We looked for the biaxial strain in the (0001) plane at which the density of CaPdF6 (R-3) comes to 3.869 g/cm³, allowing a tolerance of 0.007 g/cm³. Each run used PBEsol in VASP. Bear in mind that we can only look at -3, -2, -1 and 0 %, since those are the settings for which runs can be done here.

The first run, at -1 %, gives 3.823 g/cm³. The value so far is too low. Since stretching a crystal usually lowers its density, the next setting to try is -2 %, which gives 3.872 g/cm³. That meets the target within the tolerance, which ends the search after two runs. To hit 3.869 g/cm³ exactly, interpolation between the runs suggests a setting of about -1.94 %.